Screening crystals that contain germanium for a chosen minimum direct gap

This search covers 9 crystals that contain germanium. The target is a minimum direct gap of 1.577 eV, within 0.200 eV, and each candidate gets its own HSE06@PBE run in GPAW 26.7.0. The relaxed structures come from PBE. We already have the mean atomic mass for each crystal, listed below.

```
candidate            mean atomic mass (u)
NbGeAsO6 (P312)                     37.38
Ba2GeO4 (I4/mmm)                    58.76
ZrSi2GeO8 (Pm)                      29.00
Mg2SiGeN4 (Pc)                      25.67
Zn2Ga2CdGeO8 (Cm)                   41.66
GeSn2Te2Se (P3m1)                  107.37
Si3Ge2O10 (C2)                      25.97
Si3GeO8 (P-4m2)                     23.74
Cs2GePbCl6 (P4/mmm)                 75.84
```

Among crystals that contain germanium, mean atomic mass and minimum direct gap mostly move in opposite directions: a higher mean atomic mass tends to mean a smaller minimum direct gap. This guides our choice.

1. The first candidate is Si3Ge2O10. Its minimum direct gap comes out as 6.325 eV.
2. This is too high, so we pick a crystal with a higher mean atomic mass: Cs2GePbCl6, at 75.84 u. It gives 2.063 eV.
3. Since the result is too high, the next candidate has a higher mean atomic mass: GeSn2Te2Se, at 107.37 u, giving 0.545 eV.

The search ends without a match. The results so far and the search rule point to a mean atomic mass between 75.84 u and 107.37 u. No untried candidate lies in that range. The closest result was for Cs2GePbCl6, at 2.063 eV.